The search covers 11 crystals of space group P4/mmm, looking for a volume per atom of 10.75 Å³ with a tolerance of 0.60 Å³. Each candidate is calculated separately with MACE-MPA-0 in MACE 0.3.16.

Each candidate comes with a known mean atomic mass, listed here.

| candidate | mean atomic mass (u) |
|---|---|
| TiZn2Pd | 71 |
| AlNi6Si | 51 |
| Ta2MnFe | 118 |
| Co2AgMo | 80 |
| TiGa3 | 64 |
| Na2LiTlTe3 | 91 |
| Ba2ZrTiO6 | 51 |
| Sr2ZrTiSe6 | 79 |
| Ta4WMo5 | 139 |
| ZrInN2 | 59 |
| LaTiAl2O6 | 34 |

Earlier results show a trend among crystals of space group P4/mmm: the mean atomic mass and the volume per atom mostly rise together, so a higher mean atomic mass points to a larger volume per atom. The candidates are chosen accordingly.

Calculation starts with ZrInN2, whose volume per atom comes out at 12.78 Å³. A value that is too high calls for a lower mean atomic mass, so AlNi6Si, whose mean atomic mass is 51 u, is calculated next, giving 11.04 Å³. This crystal is the one sought, which ends the search after two runs.